# Screening crystals that contain tungsten by bulk modulus

We have 15 crystals that contain tungsten and want one whose bulk modulus is 170.80 GPa, give or take 8.00 GPa. We calculate the bulk modulus for one candidate after another with optB88-vdW in CP2K 2026.2.

Earlier calculations already give the mean nearest-neighbour distance of each candidate, so we list them here.

```
candidate,structure,mean nearest-neighbour distance (Å)
WMoTe2Se2,P-6m2,2.66
WMo3Te8,P-6m2,2.77
W2MoSi6,C222,2.58
WMoTe4,P-6m2,2.77
La2WS6,R-3,2.49
WMo3S8,Imm2,2.43
WMo,CsCl type,2.74
ZrWTe2S2,P-6m2,2.72
NbWTe2Se2,P3m1,2.67
WMoSe2S2,P3m1,2.47
WP,WC type,2.47
WO3,P4/nmm,1.83
WSnSe2S2,P3m1,2.58
WTeS,P6_3mc,2.55
NbWMo2S8,P-6m2,2.44
```

We lean on a trend from earlier results. In crystals that contain tungsten, the ones with a larger mean nearest-neighbour distance mostly show a lower bulk modulus, and that tells us where to look. We start with WMoTe4, and its bulk modulus comes out at 36.57 GPa. That is too low, so we pick a crystal with a smaller mean nearest-neighbour distance: WMo3S8, at 2.43 Å, which gives 58.22 GPa. The result is below the target, so we go for a smaller mean nearest-neighbour distance. With WO3, at 1.83 Å, we get 168.31 GPa. That matches what we want, so this crystal is our answer.